The objective is a mean nearest-neighbour distance of 2.5314 Å for CaS (rock salt), to within 0.0200 Å, by adjusting the share of S replaced by O. Each run is a PET-OMAD-S calculation in UPET 0.3.1. Calculations are available only at the following settings: 0, 25, 50, 75 and 100 %.

The search begins at 100 %, which gives 2.3832 Å. With the first run at the limit of the range giving too low a value, the remaining settings all lie on one side of it. Of these, 75 % is taken next. The result is 2.5267 Å. This meets the tolerance, and the search is complete after two runs.